The aim of this search is to find which of 12 crystals that contain sulfur has an effective hole mass of 1.42 mₑ, within 0.05 mₑ. The effective hole mass is calculated with optB88-vdW in CP2K for one candidate at a time. The crystal structures used here had been relaxed beforehand with PBEsol.

The minimum direct gap of each candidate, known from earlier calculations, is listed in the table below.

\begin{tabular}{lr}
\hline
candidate & minimum direct gap (eV) \\
\hline
TiCu4S4 (I-42m) & 1.7 \\
Mg3Cd5SeS7 (P3m1) & 1.2 \\
TiAg4S4 (I-42m) & 1.7 \\
Zn5SeS4 (R3m) & 1.6 \\
ZrSnS4 (Imma) & 0.4 \\
Li6HS2Br (C2) & 4.0 \\
Mg2Zn3Se2S3 (R3m) & 1.9 \\
MgCd3Se3S (R3m) & 0.9 \\
BiSbS3 (C2) & 1.2 \\
Nb2ZnCdS7 (C2) & 0.7 \\
Li4TiS4 (I-42m) & 2.8 \\
Cd10Se9S (Cm) & 0.6 \\
\hline
\end{tabular}

Earlier results suggest a useful rule for crystals that contain sulfur: where the minimum direct gap is larger, the effective hole mass is mostly larger as well. The search followed this rule in choosing candidates.

The first candidate is Li4TiS4, and its effective hole mass comes out as 1.80 mₑ.

The value exceeds the target, and the search therefore moves to a smaller minimum direct gap. For TiCu4S4, with a minimum direct gap of 1.7 eV, the result is 1.45 mₑ.

This crystal therefore meets the target of 1.42 mₑ, and no further candidates need to be examined.